Among 9 crystals that contain sulfur, I looked for one with an elastic constant C11 of 118 GPa within 6 GPa, calculating the elastic constant C11 with PBEsol in VASP 6.6.1 for one candidate at a time.

The volume per atom of every candidate is known from earlier calculations and is given in the following table.

<table>
<tr><th>candidate</th><th>structure</th><th>volume per atom (Å³)</th></tr>
<tr><td>Zn2HgS3</td><td>R3m</td><td>21.18</td></tr>
<tr><td>HfSO</td><td>P2_13</td><td>14.87</td></tr>
<tr><td>NiAsS</td><td>P2_13</td><td>14.72</td></tr>
<tr><td>ZnS</td><td>rock salt</td><td>15.82</td></tr>
<tr><td>PdSbS</td><td>P2_13</td><td>19.49</td></tr>
<tr><td>Mg2CdS3</td><td>I-4m2</td><td>23.25</td></tr>
<tr><td>RhS2</td><td>Pa-3</td><td>15.14</td></tr>
<tr><td>ScBS3</td><td>R-3c</td><td>18.73</td></tr>
<tr><td>MgZnCd4S6</td><td>P3m1</td><td>23.48</td></tr>
</table>

Within crystals that contain sulfur, earlier calculations show that the elastic constant C11 mostly moves against the volume per atom, such that a larger volume per atom means a lower elastic constant C11. The search followed this trend.

1. I started the search with PdSbS, whose elastic constant C11 came out as 174 GPa.
2. This is too high, so I turned to a crystal with a larger volume per atom: Mg2CdS3, whose volume per atom is 23.25 Å³. It gave 90 GPa.
3. A linear estimate from the last two results places the target near a volume per atom of 22.00 Å³. The nearest remaining candidate is Zn2HgS3, with 21.18 Å³, which gave 100 GPa.

The search did not yield a crystal with the target value of 118 GPa. From the trend in my results and the rule I followed, the volume per atom of such a crystal should lie between 19.49 Å³ and 21.18 Å³, but no candidate that I have not yet computed falls there. The closest was Zn2HgS3, with 100 GPa.